# A search of crystals of space group C2/m by maximum zone-centre phonon frequency without LO shift

Among 13 crystals of space group C2/m, one with a maximum zone-centre phonon frequency without LO shift of 396.50 cm⁻¹ is wanted. Results within 20.00 cm⁻¹ count as a match. The maximum zone-centre phonon frequency without LO shift comes from PET-OMAD-S calculations in UPET 0.3.1, done for one candidate after another.

The mean atomic mass is already known for every candidate. It is listed in the table below.

\begin{tabular}{lr}
\hline
candidate & mean atomic mass (u) \\
\hline
Hf3Ti2WN6 & 75 \\
NaTlSb2Te4 & 123 \\
Ca6InAu & 69 \\
Zr6Al5Ga & 63 \\
Ta2Nb3WC6 & 75 \\
VW3Si6Ge2 & 76 \\
Li2ScAg2 & 55 \\
Ti5NbN6 & 35 \\
AgAuPd6Sn4 & 118 \\
Co2PdPtO4 & 60 \\
BaSrPd4P4 & 77 \\
AgAuPt2 & 174 \\
Al5Ga2 & 39 \\
\hline
\end{tabular}

We use a trend to guide the search. For crystals of space group C2/m, earlier results link a higher mean atomic mass to a lower maximum zone-centre phonon frequency without LO shift in most cases.

For the first run, I chose Ca6InAu. Its calculated maximum zone-centre phonon frequency without LO shift is 191.30 cm⁻¹.

This result is too low. So the next candidate should have a lower mean atomic mass. I chose Ti5NbN6, with a mean atomic mass of 35 u. It gives 618.41 cm⁻¹.

A linear estimate from the last two results gives a mean atomic mass of about 53 u. The closest remaining candidate is Li2ScAg2, at 55 u. Its result is 404.64 cm⁻¹.

The target of 396.50 cm⁻¹ is met within the tolerance. The search over crystals took three runs.